## Which strain along [100] under uniaxial stress gives AlGaO3 (C2/m) the wanted uniaxial stress

Using the chgnet package with CHGNet 0.3.0+D3(BJ), we vary the strain along [100] under uniaxial stress for AlGaO3 (C2/m) until its uniaxial stress comes to 0.9 GPa, within 0.2 GPa. The setting can take the values -1.6, -0.8, +0.8 and +1.6 %, and runs at intermediate settings are not possible.

The first run, at +1.6 %, gives 1.7 GPa. The value so far is too high. Since more stretching needs more tensile stress, the next run moves to −0.8 %. It gives −0.9 GPa.

A straight line through the last two runs reaches the target at about +0.86 %. The nearest available setting is +0.8 %, which gives 0.8 GPa. The result is close enough to 0.9 GPa, and no further runs are needed.